The question was which of 13 crystals that contain titanium had an elastic constant C44 of 137.8 GPa, within 6.0 GPa. It was answered by r2SCAN calculations in the unnamed plane-wave code, one candidate after another. Earlier calculations had already given the formation energy for every candidate, as shown in the following table.

```
candidate	formation energy (eV/atom)
TiMnRhGe (F-43m)	-0.545
TiB (I4_1/amd)	-0.869
TiIr3 (I4/mmm)	-0.644
TiWSiC3 (P3m1)	0.025
TiTaGe2 (R-3m)	-0.265
CaTiO3 (cubic perovskite)	-3.385
TiInN2 (P4/mmm)	-0.623
Sr2TiGeO6 (Fm-3m)	-2.982
TiNbSi (P3m1)	-0.099
HfTi2NbN4 (P-6m2)	-1.678
TiCuAg (P3m1)	0.142
TiCo6Mo (P-6m2)	0.012
TiAl2Mo3C2 (P3m1)	-0.403
```

Among crystals that contain titanium, a higher formation energy mostly went with a lower elastic constant C44 in earlier results, and the search made use of this. First, TiCuAg was calculated, giving 38.4 GPa. The result was below the target, and the next candidate was chosen with a lower formation energy. This was HfTi2NbN4 (-1.678 eV/atom), which gave 106.5 GPa. This was too low, so a crystal with a lower formation energy came next: Sr2TiGeO6, with a formation energy of -2.982 eV/atom. It gave 140.4 GPa. This was the crystal that had been looked for, and the search ended after three runs.